### Locating the strain along [0001] under uniaxial stress at which GaInN2 (R3m) attains a given volume per atom

The strain along [0001] under uniaxial stress at which the volume per atom of GaInN2 (R3m) attains 13.40 Å³, within 0.01 Å³, was located by means of PET-OMAD-S calculations in UPET. Runs are available at -0.5, 0, +0.5 and +1 % and at no other settings.

The first run was performed at 0 % and gave 13.43 Å³. The current result was too high, and given that stretching a crystal usually gives it more volume, the appropriate next setting was -0.5 %. This run returned 13.40 Å³. The result is within the tolerance, and no further runs were needed. In total the search took two runs.